**Finding the pressure for a target minimum direct gap in AgCl (rock salt)**

The goal is the pressure at which AgCl (rock salt) has a minimum direct gap of 3.266 eV, to within 0.030 eV. Runs use PBEsol in GPAW 26.7.0. The calculations can be run at 0, 1.5, 3 and 6 GPa and at no other settings.

Starting at 6 GPa, the result is 3.361 eV.

3 GPa is tried next and gives 3.204 eV. It was the only direction left, because the first run used an extreme setting and its value was too high.

Neither 3 GPa nor 6 GPa gives a result within the tolerance, although the target 3.266 eV lies between them and no setting lies in between. Of the two, 3 GPa is closer, with 3.204 eV. A linear estimate places the target at about 4.2 GPa.